Solution: the pressure needed for a given maximum zone-centre phonon frequency without LO shift of ZrRu (CsCl type)

At which pressure does the maximum zone-centre phonon frequency without LO shift of ZrRu (CsCl type) reach 211 cm⁻¹, within 2 cm⁻¹? Calculations with PBEsol in Quantum ESPRESSO answer this. Keep in mind that the crystal can be computed at 0, 5, 10 and 20 GPa only.

At 0 GPa, the first calculation gives 191 cm⁻¹. Next comes 10 GPa, which gives 210 cm⁻¹. It is chosen because the first run, made at the extreme setting, gave a value that was too low, so only settings on the opposite side are left to try. No more runs are needed, since this result is within the tolerance of the target.